Calculations with MACE-MPA-0 in MACE are run on 13 crystals of three elements, one after the other, until one has a transverse speed of sound of 1.49 km/s within 0.07 km/s. The mean atomic mass of each candidate is already known. It is listed below.

| candidate | mean atomic mass (u) |
|---|---|
| SrCaMg4 (P6_3mc) | 37.49 |
| Na5In3O4 (I4/mmm) | 43.62 |
| Hf5InN6 (C2/m) | 90.94 |
| Al2CuAg (Pmm2) | 56.34 |
| Co3Ag2Ru (P3m1) | 82.27 |
| MgGe2O5 (P-1) | 31.20 |
| LaCeZn17 (R3m) | 73.18 |
| TaNbC2 (P4/mmm) | 74.47 |
| FeNi3Si4 (R3) | 43.03 |
| CdSnO3 (Pca2_1) | 55.82 |
| AlGa3Au2 (Pn-3m) | 105.02 |
| Zn2SeS (P-4m2) | 60.45 |
| CoNi2Pd3 (Amm2) | 82.60 |

For crystals of three elements, a higher mean atomic mass mostly goes with a lower transverse speed of sound. The choice of candidate follows this. First candidate: CdSnO3. Result: 2.76 km/s. Too high. Next is Hf5InN6, whose mean atomic mass is higher at 90.94 u. The result is 2.78 km/s. The result for Hf5InN6 moved away from the target, against the rule of thumb. The mean atomic mass is not all that counts. The search continues. To bring the value down, a crystal with a higher mean atomic mass is chosen. This is AlGa3Au2 (105.02 u), which gives 1.49 km/s. That is within the tolerance, so this crystal is the one sought. The search took three runs.